The task was to find which of 12 crystals that contain tin had a width of the top valence band of 1.2 eV, within 0.1 eV. The width of the top valence band was calculated with PBEsol in the unnamed plane-wave code for one candidate at a time.

The table below lists the volume per atom of each candidate, taken from earlier calculations.

| candidate | volume per atom (Å³) |
|---|---|
| TlSnI3 (Cmcm) | 38.4 |
| K2Sn2O3 (R-3m) | 21.1 |
| ZnSnN2 (Pna2_1) | 13.4 |
| SnTeO3 (R3c) | 15.6 |
| ZnSnO3 (R-3) | 11.4 |
| SnBr2 (fluorite) | 30.8 |
| SnS (GeS type) | 22.2 |
| SnO2 (rutile) | 12.2 |
| ZnSnO3 (R3c) | 11.3 |
| HfSnO3 (R-3) | 17.3 |
| ZnSnP2 (chalcopyrite) | 22.3 |
| Zn2SnO4 (spinel) | 11.5 |

For crystals that contain tin, earlier results had shown that a larger volume per atom mostly went with a larger width of the top valence band. The next candidate was chosen with this in mind.

The search began with Zn2SnO4. Its width of the top valence band came out as 0.3 eV.

Since the result was below the target, I moved to a larger volume per atom and took ZnSnP2 (22.3 Å³). This gave 1.5 eV.

A straight line through the last two results put the target at a volume per atom of about 19.6 Å³. Of the remaining candidates, K2Sn2O3 came closest, with 21.1 Å³, and it gave 1.8 eV.

The result for K2Sn2O3 did not follow the rule of thumb and moved away from the target. Other factors besides the volume per atom must have played a part, and the search went on. Because the result was too high, the search turned to a smaller volume per atom. ZnSnN2, with a volume per atom of 13.4 Å³, gave 1.2 eV.

Since this was close enough to 1.2 eV, this crystal was the one looked for and the search ended after four runs.